### The band gap of Ba2TiPbO6 (Fm-3m) as a function of biaxial strain in the (001) plane

At which biaxial strain in the (001) plane does Ba2TiPbO6 (Fm-3m) reach a band gap of 3.153 eV, within 0.030 eV? We answer this with GLLB-SC calculations in GPAW 26.7.0. Prior to these calculations, each structure was relaxed using PBEsol. Runs can only be done at 0, +1, +2 and +3 %.

Starting at 0 %, the calculation yields 3.336 eV. Since the opening run used a limiting setting and its value was too high, only one side is left to try. Running +2 % next gives 2.987 eV. The linear estimate from the last two runs is about +1.0 %. At +1 %, the nearest setting available, the result is 3.161 eV. That is close enough to the target of 3.153 eV, and the search stops here.